# Biaxial strain in the (001) plane needed for a given density in Ta2O5 (Pbam)

We search for the biaxial strain in the (001) plane that brings the density of Ta2O5 (Pbam) to 6.04 g/cm³. The tolerance is 0.02 g/cm³. All runs use SevenNet-l3i5 in SevenNet 0.13.0. Calculations can be done for -3, -2, -1 and 0 % and for no other setting.

A run at 0 % comes first. It gives 5.78 g/cm³.

The value so far is too low. We know that stretching a crystal usually lowers its density. This points to -1 % as the next setting. It gives 5.93 g/cm³.

The last two runs, joined by a straight line, hit the target near -1.7 %. The closest available setting is -2 %, which gives 6.05 g/cm³.

The result lies within the tolerance. No further runs are needed.